## A search among crystals of space group I4/mmm that contain nitrogen for a given shear modulus

The target is a shear modulus of 119.5 GPa, within 5.0 GPa. There are 14 crystals of space group I4/mmm that contain nitrogen to choose from. Each is calculated in turn with PET-MAD-S 1.6 in UPET.

The formation energy of every candidate is known from earlier calculations. We list them below.

```
candidate	formation energy (eV/atom)
Al2InN3	-0.759
Ti2NbN3	-1.703
Zr3CN2	-1.718
Ta2V3CN4	-1.025
Zr2HfTi2N5	-1.928
Hf4CN2	-1.492
Hf4RuN5	-1.469
ZnHg2N2	0.836
ZrTi4N5	-1.943
TiTa2N3	-1.363
YSc2N3	-2.084
Zr2HfCN2	-1.728
ZnCd2N2	0.292
KLi2BN2	-0.904
```

Among crystals of space group I4/mmm that contain nitrogen, a higher formation energy mostly goes with a lower shear modulus. This follows from earlier results and guides the search. YSc2N3 is the first candidate. It gives 142.8 GPa. The value exceeds the target. Ti2NbN3, whose formation energy is higher at −1.703 eV/atom, is calculated next. It gives 121.2 GPa. This is the crystal we were looking for. No more candidates are needed.